# Target band gap within crystals of space group P-43m that contain arsenic

Candidates are calculated one after another until one has a band gap of 0.51 eV, within 0.04 eV. The pool holds 13 crystals of space group P-43m that contain arsenic. The method is PBE in VASP 6.6.1.

The following table shows the formation energy for each candidate. The values come from earlier calculations.

```
candidate    formation energy (eV/atom)
Ga4AsP3                          −0.397
Li4Zn3CdAs4                      −0.507
Mg4Cu4AsP3                       −0.365
Zr4Co4Sb3As                      −0.772
NbTl6AsSe8                       −0.421
In4Sb3As                         −0.140
Ga4Sb3As                         −0.189
Al4SbAs3                         −0.380
NaSc3HgAs4                       −0.525
Al3BAs4                          −0.238
SiGeAs8C4                         1.543
Al4Sb3As                         −0.225
Y3ZnTlAs4                        −0.772
```

This search draws on earlier results for crystals of space group P-43m that contain arsenic. In those, the band gap was mostly smaller when the formation energy was higher. The next candidate is chosen accordingly. The first candidate is Al4SbAs3. Its band gap comes out as 0.72 eV. The value is too high. The search moves to a higher formation energy. For In4Sb3As, with −0.140 eV/atom, the result is 0.00 eV. The last two results, joined by a straight line, suggest a formation energy of about −0.310 eV/atom. Among those left, Mg4Cu4AsP3 (−0.365 eV/atom) is closest, and it gives 0.52 eV. The crystal matches the target within the tolerance. No further candidates are needed.